### Finding the pressure that gives Si3SnO8 (R3m) the minimum direct gap I want

The question is at which pressure the minimum direct gap of Si3SnO8 (R3m) reaches 3.26 eV, within 0.01 eV, and LDA calculations in ABINIT are used to find it. We can run the calculation at 0, 2.5, 5 and 7.5 GPa and at no other setting.

A first calculation at 2.5 GPa comes out at 3.32 eV. That is higher than wanted. To find out in which direction to move, a second run was done at 7.5 GPa, with the result 3.37 eV.

The change went the wrong way, so the next run is at 0 GPa, on the other side. That yields 3.26 eV. That is within the tolerance of the target, so the search stops here.